**AlGaIn2O6 (R3): band gap against pressure**

This search varies the pressure for AlGaIn2O6 (R3). The target is a band gap of 2.392 eV, give or take 0.020 eV. The calculations use RPBE in SIESTA. These calculations start from structures already relaxed with PBEsol. The runs are limited to 0, 3, 6, 9 and 12 GPa.

First run: at 0 GPa, the value is 2.299 eV.

The first run at an extreme setting gave a value that was too low. This leaves settings on one side only. We therefore try 3 GPa. The result is 2.399 eV. This is within the tolerance of the target, 2.392 eV. The search ends here, after two runs.